## Screening crystals of two elements by density

Which of 13 crystals of two elements has a density of 7.25 g/cm³, within 0.40 g/cm³? I calculate the density with PBE in CP2K, one candidate at a time. The following list shows the mean atomic mass of all candidates, which is available before the search begins.

```
candidate     structure  mean atomic mass (u)
LaIn3        Cu3Au type                120.84
Mg3In        Cu3Au type                 46.93
Li2Te      antifluorite                 47.16
Zr2Zn            I4/mmm                 82.61
TiW2               Fmmm                138.52
MgO2             rutile                 18.77
NbRe               Cmmm                139.56
NiO         zinc blende                 37.35
TiN            P6_3/mmc                 30.94
ZnO           rock salt                 40.69
PbSe           P6_3/mmc                143.09
ZrZn3        Cu3Au type                 71.84
In2Sn      antifluorite                116.12
```

I choose the next candidate using a trend from earlier results: in crystals of two elements, a higher mean atomic mass mostly comes with a higher density.

I start with NbRe, whose density comes out as 14.19 g/cm³.

Since the value is too high, I choose a crystal with a lower mean atomic mass, namely Li2Te at 47.16 u. Its result is 3.39 g/cm³.

Fitting a straight line through the two latest results, I estimate a mean atomic mass of about 80.18 u. No remaining crystal is closer than Zr2Zn, with 82.61 u, which gives 6.63 g/cm³.

The value falls short of the target, so I move to In2Sn, whose mean atomic mass of 116.12 u is higher. The calculation gives 5.96 g/cm³.

Contrary to the rule of thumb, In2Sn takes the value further from the target. Evidently the mean atomic mass does not decide everything, and I continue. Since the value is too low, I choose a crystal with a higher mean atomic mass, namely TiW2 at 138.52 u. Its result is 14.26 g/cm³.

From the last two results, a straight line suggests a mean atomic mass near 119.60 u. I take LaIn3, the nearest of those left at 120.84 u, and obtain 7.20 g/cm³.

With this crystal I have found the one with 7.25 g/cm³, after six runs in all.